We want the pressure at which InNiPd2 (F-43m) has a density of 11.15 g/cm³, within 0.02 g/cm³. To find it, runs are made with PBEsol in Quantum ESPRESSO 7.5. Runs are possible at 0, 2, 4 and 6 GPa and at no other settings.

At 0 GPa, the starting point, the result is 10.90 g/cm³.

As things stand the result is too low. We know that pressure raises the density, and this points towards 2 GPa. That setting gives 11.02 g/cm³.

A linear estimate from the last two runs puts the target at roughly 4.2 GPa. We therefore run at 4 GPa, the closest available setting, and obtain 11.14 g/cm³.

That is close enough to the target to count, and the search ends here.